Target mean nearest-neighbour distance for Bi2Sb2Te3Se3 (Pm): search over the share of Te replaced by S

We search for the share of Te replaced by S that brings the mean nearest-neighbour distance of Bi2Sb2Te3Se3 (Pm) to 2.783 Å ± 0.008 Å. All runs use PBE+D3(BJ) in VASP 6.6.1. Only the settings 0, 33.3, 66.7 and 100 % can be used.

A first calculation at 66.7 % yields 2.817 Å. This lies above the target. A second setting, 100 %, is tried to find the direction. The result is 2.779 Å.

That is close enough to 2.783 Å. No further runs are needed. By interpolation, a value of exactly 2.783 Å corresponds to about 96.5 %.